**Finding the pressure that gives Ba4NbInO8 (C2/m) a target lattice parameter c**

We want the lattice parameter c of Ba4NbInO8 (C2/m) to come to 8.224 Å, give or take 0.010 Å, and we look for the pressure that does this. Each run is an r2SCAN calculation in VASP. Only 0, 3, 6 and 12 GPa can be chosen as settings for a run.

We start at 3 GPa and obtain 8.284 Å. The current value is too high, and since pressure usually shortens the lattice parameters, we choose 6 GPa for the next run. It yields 8.218 Å. This is close enough to 8.224 Å, so the search is complete after two runs.